Using r2SCAN in VASP, I searched for the share of Si replaced by C at which Si (Ia-3) has a volume per atom of 13.457 Å³, within 1.000 Å³. As for the grid, it covers 0, 12.5, 50, 75 and 100 % and nothing in between, since no other settings could be run.

A first run at 75 % yields 7.436 Å³.
That is too low, and one run doesn't show which way to go, so the second run is at 50 %. It gives 10.061 Å³.
The last two results, joined by a straight line, hit the target at roughly 18 %. So next is 12.5 %, giving 15.859 Å³.
No setting hits the target. The target of 13.457 Å³ lies between the results for 12.5 % and 50 %, two neighbouring settings, but neither is within tolerance. The closest is 12.5 % at 15.859 Å³, and a straight line between the two results reaches the target at about 28 %.